Which of the crystals of three elements has the required elastic constant C13

We look among 11 crystals of three elements for one with an elastic constant C13 of 143.72 GPa, to within 5.00 GPa. Each candidate is calculated separately with MACE-MPA-0 in MACE 0.3.16. The volumes per atom of the candidates, known from earlier calculations, are as follows:

```
candidate         volume per atom (Å³)
Mn3CdTe4 (P-3m1)                  25.8
Hf3C2N (P-3m1)                    12.2
SrPbSe2 (R-3m)                    31.0
Zn3CdO4 (P-4m2)                   13.4
Ta3Ru2W (P4/mmm)                  16.4
GaNi3Bi (P-6m2)                   15.8
Al2CoMo (P4/mmm)                  13.3
CsRbI2 (R-3m)                     55.2
Ta2AsP (P-6m2)                    16.3
FeCoSi4 (R-3m)                    13.0
CoRhRu (P3m1)                     13.2
```

Among crystals of three elements, a larger volume per atom has mostly gone with a lower elastic constant C13 in earlier results, and this guides which candidate to try next. The calculation for FeCoSi4, our first candidate, returns 113.24 GPa. To bring the value up toward the target, we try a smaller volume per atom. Hf3C2N, at 12.2 Å³, gives 142.64 GPa. This is close enough to the target, and the search among the candidates ends here after two runs.